This section finds the pressure at which Zr2SiGeO8 (Pmm2) has a density of 5.371 g/cm³, within 0.007 g/cm³. The runs use PBE+D3(BJ) in VASP 6.6.1. The available runs are limited to 0, 0.5, 1 and 2 GPa.

The first setting is 0 GPa. It gives 5.356 g/cm³. The next run uses 1 GPa and gives 5.426 g/cm³. This choice follows from the last result, which was too low, and from the fact that pressure raises the density. The results at 0 GPa and 1 GPa enclose the target. The next run is at 0.5 GPa, which lies between them. It gives 5.391 g/cm³. The best available setting is 0 GPa, with 5.356 g/cm³. It is not within the tolerance of the target, 5.371 g/cm³. The target falls between the results of the neighbouring settings 0 GPa and 0.5 GPa. Interpolating linearly between them gives about 0.21 GPa.